At which biaxial strain in the (001) plane does the density of SiGeSnPb (Pmm2) come to 5.94 g/cm³, within 0.02 g/cm³? We settle this by calculations with PET-OMAD-S in UPET. Calculations are available only at the following settings: -3, -1.5, 0, +1.5 and +3 %.

The search opens with a run at 0 %, which gives 6.09 g/cm³.

With the result too high, we can rely on a simple physical fact: stretching a crystal usually lowers its density. The setting that this suggests next is +3 %, and it gives 5.95 g/cm³.

The result lies within the tolerance of the target value, so no further runs are needed.